The biaxial strain in the (001) plane at which Si2GeN4 (P2_1/m) attains a chosen volume per atom

We next determine the biaxial strain in the (001) plane that gives Si2GeN4 (P2_1/m) a volume per atom of 10.88 Å³, within 0.02 Å³, through a series of PET-MAD-S 1.6 calculations in UPET. Runs are available at -1.6, -0.8, 0, +0.8 and +1.6 % and at no other settings.

The first run, at +1.6 %, gives 11.21 Å³. The value so far is too high. Since stretching a crystal usually gives it more volume, the next run moved to 0 %, which gave 10.99 Å³. From a straight line through the last pair of results, the target should be reached near −0.80 %. The nearest setting available to us is −0.8 %, and it yields 10.88 Å³. That result lies within the tolerance, and no further runs were needed. The search took three runs in total.

We list the complete sequence of runs below, from first to last.

| strain (%) | volume per atom (Å³) |
|---|---|
| 1.6 | 11.21 |
| 0 | 10.99 |
| −0.8 | 10.88 |